For NaTiBrN (R3m), the biaxial strain in the (0001) plane giving a mean nearest-neighbour distance of 2.352 Å within 0.003 Å is sought through optB86b-vdW calculations in VASP 6.6.1. We considered exclusively the values -1.5, 0, +1.5 and +3 %.

The first run, at 0 %, gives 2.374 Å. Because stretching a crystal usually moves its atoms apart, a result that is too high points to -1.5 % as the next setting. This run gives 2.354 Å. This lies within the tolerance of the target, so the search ends after two runs.